This search looked for a crystal among 11 titanium vacancies whose defect formation energy came to 2.796 eV within 0.080 eV, calculating each candidate in turn with MACE-MPA-0 in MACE 0.3.16.

The following table gives the outward shift of the neighbours of the candidates, as found in earlier calculations.

\begin{tabular}{lrrr}
\hline
candidate & crystal structure & defect & mean outward shift of neighbours (Å) \\
\hline
TiPtSi & Pnma & Ti vacancy, cell of 23 atoms & -0.025 \\
TiSi2 & Fddd & Ti vacancy, cell of 35 atoms & -0.051 \\
TiTaNbC3 & P2/m & Ti vacancy, cell of 23 atoms & 0.074 \\
MgTi4O8 & R-3m & Ti vacancy (site 1 of 2), cell of 25 atoms & 0.113 \\
TiNbCo4 & F-43m & Ti vacancy, cell of 23 atoms & -0.034 \\
TiNiSi4 & R-3m & Ti vacancy, cell of 23 atoms & -0.065 \\
Ti4CN3 & Cmmm & Ti vacancy (next to 1 C and 5 N), cell of 31 atoms & 0.068 \\
Ti3Mn8Al & P3m1 & Ti vacancy (next to 1 Al, 12 Mn and 3 Ti), cell of 35 atoms & 0.000 \\
TiTaSi4 & F222 & Ti vacancy, cell of 35 atoms & -0.023 \\
Ti2VCN2 & P3m1 & Ti vacancy (next to 6 N), cell of 23 atoms & 0.071 \\
ZrTiN2 & R-3m & Ti vacancy, cell of 31 atoms & 0.089 \\
\hline
\end{tabular}

Among titanium vacancies, a larger outward shift of the neighbours had mostly gone with a higher defect formation energy in earlier results, and the candidates were chosen accordingly.

The first candidate, the Ti vacancy in TiNiSi4, gave a defect formation energy of 2.513 eV.

Since the value was below the target, the search moved to a larger outward shift of the neighbours with the Ti vacancy in TiSi2, at -0.051 Å, which gave 1.843 eV.

Contrary to the rule of thumb, the Ti vacancy in TiSi2 gave a result further from the target. The outward shift of the neighbours evidently did not decide everything, and the search continued. A result that low called for a larger outward shift of the neighbours. The next candidate, the Ti vacancy in Ti3Mn8Al, with an outward shift of the neighbours of 0.000 Å, gave 3.908 eV.

A straight line through the last two results put the target at an outward shift of the neighbours of about -0.027 Å. Of the remaining candidates, the Ti vacancy in TiPtSi (-0.025 Å) came nearest and gave 2.841 eV.

With this result, the crystal that had been sought was found after four runs.